## Finding the strain along [100] under uniaxial stress at which W3MoS8 (Imm2) reaches a target uniaxial stress

The uniaxial stress of W3MoS8 (Imm2) should come to -2.59 GPa, within 0.50 GPa. Calculations in VASP with PBE+D3(BJ) show at which strain along [100] under uniaxial stress this happens. Runs are possible only at -2, -1, +1 and +2 %.

A run at +2 % opens the search with 4.34 GPa. The current result is too high. It is known that more stretching needs more tensile stress. This points to -1 %, which gives -2.46 GPa. This lies within the tolerance, so the search ends after two runs.